Rh (fcc): the share of Rh replaced by Co that gives a density of states near the Fermi level of 1.33 states/eV per atom within 0.03 states/eV per atom is sought. Each run uses r2SCAN in VASP. The grid of settings is fixed at 0, 25, 50, 75 and 100 %, so every run has to use one of these.

Run 1: 100 %, result 0.73 states/eV per atom. Starting at an end of the range gave a value that was too low. That leaves settings on one side only. The next run uses 50 % and gives 0.92 states/eV per atom.

The last step helped but fell short. Going on to 25 % gives 1.06 states/eV per atom. Continuing past the last setting, 0 % gives 1.34 states/eV per atom. Done: 1.34 states/eV per atom at 0 %. Four runs in all.